The question was at which biaxial strain in the (0001) plane the mean nearest-neighbour distance of WSe2 (P6_3/mmc) comes to 2.5597 Å, within 0.0010 Å. I answered it by calculations with PBE+D3(BJ) in VASP. As it stands, we can compute results at 0, +1.2, +2.4 and +3.6 % and at no other settings.

The calculation at 0 %, the first of the series, gave 2.5360 Å.

With the result too low, I relied on the fact that stretching a crystal usually moves its atoms apart. That points towards +2.4 %, which gave 2.5512 Å.

A linear estimate from the last two runs places the target at about +3.7 %. I ran the nearest available setting, +3.6 %, and obtained 2.5597 Å.

With this result the target is met within the tolerance, after three runs.